### Screening crystals that contain aluminium for a wanted value of the Debye temperature

Which of 8 crystals that contain aluminium has a Debye temperature of 844 K, within 10 K? The Debye temperature is calculated for one candidate at a time with r2SCAN in the unnamed plane-wave code. Earlier calculations give the volume per atom for every candidate, as the following table shows.

```
candidate      structure  volume per atom (Å³)
TiAl2Ag            P-6m2                16.288
Al3GaO6              R-3                 9.257
TiAl           NiAs type                16.593
Al2In2AsP3          Cmm2                23.566
AlCuAg      half-Heusler                16.827
AlCo2Mo           P4/mmm                11.938
Ba2AlOsO6          Fm-3m                12.392
AlInCu2Se4           I-4                23.054
```

Earlier results for crystals that contain aluminium show that those with a larger volume per atom mostly have a lower Debye temperature. This guides the choice of the next candidate.

TiAl is calculated first, and its Debye temperature is 491 K. Since the value is too low, the next crystal should have a smaller volume per atom. The choice is AlCo2Mo, at 11.938 Å³, and it yields 613 K. The value is too low, so the search turns to a smaller volume per atom: Al3GaO6, at 9.257 Å³, gives 845 K. The result matches the target of 844 K within the tolerance, and this crystal is the one sought. The search ends after three runs.